## Which pressure yields the wanted lattice parameter c in MgAlInO4 (R3m)

Which pressure gives MgAlInO4 (R3m) a lattice parameter c of 25.24 Å? A deviation of up to 0.01 Å is accepted. The lattice parameter c is calculated with PBE in VASP. The choice of setting is limited to 0, 1.5, 3 and 4.5 GPa.

The first setting tried is 0 GPa. It yields 25.40 Å. The value so far is too high. Since pressure usually shortens the lattice parameters, the next setting is 1.5 GPa. It gives 25.32 Å. A linear estimate from the last two points gives about 3.0 GPa. We run the closest available setting, 3 GPa, and get 25.24 Å. The target is 25.24 Å, and this result lies within the tolerance. We stop here.